B3BiO6 (C2): setting the density by changing the biaxial strain in the (100) plane

At which biaxial strain in the (100) plane does the density of B3BiO6 (C2) reach 4.550 g/cm³, within 0.007 g/cm³? Calculations with PBE in GPAW 26.7.0 answer this. Only the values 0, +0.75, +1.5 and +2.25 % can be sampled in the calculations.

A first run at +2.25 % yields 4.410 g/cm³. The last value was too low. It is known that stretching a crystal usually lowers its density. This points to +0.75 % as the next setting. The run gave 4.501 g/cm³. A linear estimate from the last two runs puts the target near -0.06 %. The closest setting is 0 %. It gives 4.548 g/cm³. The value is within the tolerance. No further runs are needed. The search took three runs.

All runs described above are listed below in the order they were made.

| strain (%) | density (g/cm³) |
|---|---|
| 2.25 | 4.410 |
| 0.75 | 4.501 |
| 0 | 4.548 |